The lattice parameter a of TiB2 (P6/mmm) is to reach 2.9930 Å, within 0.0010 Å, by choice of the pressure. Runs use PET-OMAD-S in UPET. No settings other than 0, 2.5, 5 and 7.5 GPa are available for runs.

At 0 GPa the result is 3.0182 Å.

The current value is too high. It is known that pressure usually shortens the lattice parameters. The next setting is therefore 2.5 GPa, giving 3.0096 Å.

By a straight line through the last two runs, the target lies near 7.3 GPa. At 7.5 GPa, the nearest available setting, the result is 2.9929 Å.

That is close enough to the target, so the search stops here.

Each run described above appears in the following table, in chronological order.

```json
[
  {"pressure (GPa)": 0, "a (Å)": 3.0182},
  {"pressure (GPa)": 2.5, "a (Å)": 3.0096},
  {"pressure (GPa)": 7.5, "a (Å)": 2.9929}
]
```